# Locating a crystal with a set electron affinity among sheets that contain nitrogen

Sought: one of 8 sheets that contain nitrogen with an electron affinity of 1.0 eV, within 0.1 eV. Candidates are calculated one at a time with HSE06@PBE in GPAW 26.7.0. The structures used here were relaxed with rev-vdW-DF2 in advance.

For each candidate, the band gap from earlier calculations is:

\begin{tabular}{lrr}
\hline
candidate & form & band gap (eV) \\
\hline
Ge2IN & single layer & 1.36 \\
MoSiH4N2 & single layer & 3.07 \\
BN & turned 180°, B over a hollow & 5.44 \\
LiH2NO3 & 2 layers & 4.44 \\
Ge2NCl & 2 layers & 1.35 \\
InB2N3 & 2 layers & 3.63 \\
AsN & 2 layers & 2.39 \\
Ge2BrN & single layer & 1.45 \\
\hline
\end{tabular}

The choice is guided by earlier results for sheets that contain nitrogen: a larger band gap usually comes with a smaller electron affinity.

For AsN, the first candidate, the electron affinity is 3.1 eV.

This is too high, so the next candidate has a larger band gap: LiH2NO3, with 4.44 eV. It gives 2.5 eV.

The value lies above the target, so BN is chosen for its larger band gap, 5.44 eV. It yields 1.0 eV.

That is close enough to the target, and this crystal is the one looked for.